The question is at which share of Te replaced by Se the density of WTe2 (P6_3/mmc) reaches 9.56 g/cm³, within 0.02 g/cm³. This can be answered with calculations using optB86b-vdW in VASP. Only the following settings can be run: 0, 25, 50, 75 and 100 %.

At 75 % the result is 9.32 g/cm³. Too low so far. To see which way the value moves, a second run at 100 % is needed, and it gives 9.17 g/cm³. Drawing a straight line through the last two points puts the target near 35 %. I used 25 %, the closest available setting, and got 9.51 g/cm³. Still short of the target, though moving the right way, so I continued to 0 %, which gives 9.55 g/cm³. That is within tolerance of the target, so the search stops here.

To keep track, this table collects each run mentioned above in chronological order.

\begin{tabular}{lr}
\hline
share replaced (\%) & density (g/cm³) \\
\hline
75 & 9.32 \\
100 & 9.17 \\
25 & 9.51 \\
0 & 9.55 \\
\hline
\end{tabular}